A crystal with a chosen Debye temperature among crystals with the Heusler structure

Candidates from a set of 10 crystals with the Heusler structure are calculated one at a time with PBE in VASP, until one shows a Debye temperature of 548.8 K within 10.0 K.

We collect the mean nearest-neighbour distance of the candidates, taken from earlier calculations, in the following table.

```
candidate  mean nearest-neighbour distance (Å)
Li2LaIn                                  3.087
LiMg2Ag                                  2.892
NbAlFe2                                  2.559
NbAlRu2                                  2.677
TaWMo2                                   2.771
AlFeCo2                                  2.467
Al2CoIr                                  2.552
Li2TlPb                                  3.058
LiMg2Hg                                  2.937
LiIn2Pd                                  2.876
```

In earlier results for crystals with the Heusler structure, the Debye temperature is mostly lower where the mean nearest-neighbour distance is larger. This guides which candidate we examine next.

We start with LiIn2Pd, whose Debye temperature comes out at 231.6 K. The value falls short of the target, and we choose AlFeCo2, whose mean nearest-neighbour distance is smaller at 2.467 Å. It gives 548.9 K. This crystal therefore matches the target of 548.8 K, and the search stops after two runs.